## Finding the biaxial strain in the (001) plane that gives KMnP (P4/nmm) the in-plane stress we want

For KMnP (P4/nmm), we look for the biaxial strain in the (001) plane that brings the in-plane stress to -2.5 GPa, within 0.2 GPa. Each run uses PBE in VASP. We can only run calculations at -3, -1.5, +1.5 and +3 %, so those are the settings we have to work with.

Our first try is at -1.5 %, and it comes out at -1.3 GPa. Right now we are too high. Here the physics helps: more stretching needs more tensile stress. That points us to -3 %, which gives -2.4 GPa. We are within the tolerance now, so we can stop. In total it takes two runs.